The task was to find which of 15 crystals that contain tungsten had a formation energy of -0.9148 eV/atom, within 0.1000 eV/atom. The formation energy was calculated with LDA in SIESTA 5.4.2 for one candidate at a time.

For each candidate, the mean nearest-neighbour distance was known from earlier calculations. The values were as follows.

```
candidate   structure  mean nearest-neighbour distance (Å)
Ti2NbWO8           Pm                                1.941
NiW            P4/mmm                                2.608
WMoSe2S2         P3m1                                2.440
NbWTe4             Cm                                2.730
WO3         ReO3 type                                1.892
AlCoCuW          P4mm                                2.436
BaW2PbO8          I-4                                1.928
Fe3Co2Ni2W       Cmm2                                2.419
PdWGe2           P2_1                                2.531
TiAl5CoW       P4/mmm                                2.610
HfWO4              Pc                                2.023
Ta2NbW2C5        C2/m                                2.168
Ir3WO8           P2/m                                1.940
ZrWSe4         Pmn2_1                                2.580
ReW2MoS8           Pm                                2.390
```

Earlier results showed a trend for crystals that contain tungsten: those with a larger mean nearest-neighbour distance mostly had a higher formation energy. This guided which candidate was tried.

For the first candidate, Ir3WO8, the formation energy was -1.5303 eV/atom. The value was too low. The next candidate therefore had a larger mean nearest-neighbour distance: HfWO4, with 2.023 Å, which gave -3.0363 eV/atom. Contrary to the rule of thumb, the result for HfWO4 was further from the target. So the mean nearest-neighbour distance was not all that counted, and I carried on with the search. Because the result was too low, the search turned to a larger mean nearest-neighbour distance. ZrWSe4, with a mean nearest-neighbour distance of 2.580 Å, gave -0.7822 eV/atom. A linear estimate from the last two results placed the target at a mean nearest-neighbour distance of about 2.547 Å. The nearest candidate left was PdWGe2 (2.531 Å), which gave -0.1057 eV/atom. Against the rule of thumb, PdWGe2 took the result further from the target. The mean nearest-neighbour distance was clearly not the only thing that counted, and the search went on. To bring the value down, a candidate with a smaller mean nearest-neighbour distance was needed. The choice was ReW2MoS8, at 2.390 Å, and its result was -0.9070 eV/atom. This matched the target of -0.9148 eV/atom, and the search was stopped.